At what strain along [001] under uniaxial stress does the mean nearest-neighbour distance of TaC (rock salt) equal 2.2348 Å to within 0.0006 Å? This is determined by PBE calculations in VASP. Only the settings 0, +1.2, +2.4 and +3.6 % can be computed.

The first run, at 0 %, gives 2.2395 Å. With +2.4 %, the next run gives 2.2308 Å. This setting was chosen because the first run, made at the outermost available setting, gave a value above the target, which leaves settings on one side only. The linear estimate based on the last two runs is +1.3 %. At +1.2 %, the nearest setting available, the result is 2.2344 Å. The tolerance is met, and no further runs are needed. The search took three runs.